In this example, the question is at which biaxial strain in the (0001) plane the mean nearest-neighbour distance of SrCaNCl (R3m) reaches 2.696 Å, within 0.003 Å. To answer it, we run calculations with PBE in the unnamed plane-wave code. In this tutorial, the only settings we can run are 0, +1.2, +2.4 and +3.6 %.

Our first try is at 0 %, and it gives 2.644 Å. So far the value is too low. Since stretching a crystal usually moves its atoms apart, the next setting should lie on the side this points to, so we try +2.4 %. It gives 2.678 Å.

Next, we draw a straight line through the last two points. It meets the target near +3.7 %, so we run at +3.6 %, the closest setting, and get 2.696 Å. Since this lies within the tolerance, no further runs are needed.